# Search over strain along [11-20] under uniaxial stress for a chosen Fermi velocity of CoNiPt (P3m1)

For CoNiPt (P3m1), the strain along [11-20] under uniaxial stress is varied until the Fermi velocity reaches 3.31 ×10⁵ m/s within 0.01 ×10⁵ m/s. All runs use PBEsol in VASP. The workflow accepts -0.75, 0, +0.75 and +1.5 % as settings and no others.

At +0.75 %, the first run yields 3.28 ×10⁵ m/s. Too low, but a single run cannot show which way to move. The second run, at -0.75 %, yields 3.33 ×10⁵ m/s.

A straight line through the last two runs reaches the target at about -0.15 %. The nearest available setting is 0 %, which gives 3.31 ×10⁵ m/s. The target of 3.31 ×10⁵ m/s is met within the tolerance after three runs.